Aim: a crystal among 10 crystals of space group P3m1 with an elastic constant C12 of 33.68 GPa, within 1.00 GPa. Method: r2SCAN in VASP, one candidate at a time.

Known values of the mean nearest-neighbour distance, from earlier calculations, for each candidate:

<table>
<tr><th>candidate</th><th>mean nearest-neighbour distance (Å)</th></tr>
<tr><td>Mg2CdTe2Se</td><td>2.70</td></tr>
<tr><td>Si3C</td><td>2.03</td></tr>
<tr><td>Be3HgSeS3</td><td>2.18</td></tr>
<tr><td>MgHg2Te2S</td><td>2.65</td></tr>
<tr><td>CdHg2Te2Se</td><td>2.76</td></tr>
<tr><td>Mg2SeS</td><td>2.48</td></tr>
<tr><td>Ga3SbAs2</td><td>2.49</td></tr>
<tr><td>AlIn2AsP2</td><td>2.48</td></tr>
<tr><td>Al2InAs3</td><td>2.48</td></tr>
<tr><td>B2PN</td><td>1.70</td></tr>
</table>

For crystals of space group P3m1, earlier results show the mean nearest-neighbour distance and the elastic constant C12 mostly moving in opposite directions: a larger mean nearest-neighbour distance, a lower elastic constant C12. I choose the candidates with this in mind. I start with AlIn2AsP2. Its elastic constant C12 comes out as 45.36 GPa. With the result above the target, I go to a larger mean nearest-neighbour distance and calculate Mg2CdTe2Se (2.70 Å). It gives 31.43 GPa. From a straight line through the previous two points, I expect the target at a mean nearest-neighbour distance of roughly 2.66 Å. I calculate MgHg2Te2S (2.65 Å), the nearest one left, and obtain 33.94 GPa. The result is close enough to 33.68 GPa, so this crystal is my answer.